# Screening crystals that contain silicon for a chosen band gap

The problem is to find which of 12 crystals that contain silicon has a band gap of 1.89 eV, within 0.20 eV. The band gap is calculated with HSE06@PBE in GPAW, for one candidate at a time. The structures on which these results rest had been relaxed with r2SCAN beforehand. The known values of the mean atomic mass for the candidates are given in the following table.

```
candidate      structure  mean atomic mass (u)
MgCdSi2As2P2         P-4                    51
BeSiN2            Pca2_1                    16
MgCdSi4Sn2O12         C2                    34
ZrSiGeO6              P2                    32
SrAlSiH             P3m1                    36
SiSn3O8             C2/m                    43
ZnSi2SnO6           C2/c                    34
ZnAl2SiN4             Pm                    25
Si2Ge               Imm2                    43
Si2Sn              I-4m2                    58
K6Au2Si3Ge5           Pm                    67
Al2SiO5              P-1                    20
```

Since earlier results for crystals that contain silicon show that a higher mean atomic mass mostly accompanies a smaller band gap, we let the mean atomic mass guide the choice. The first candidate is SiSn3O8. Its band gap comes out as 3.21 eV. As the result is too high, we proceed to MgCdSi2As2P2, whose mean atomic mass of 51 u is higher. The calculation gives 1.99 eV. The value is within the tolerance of the target, and this crystal is the one sought.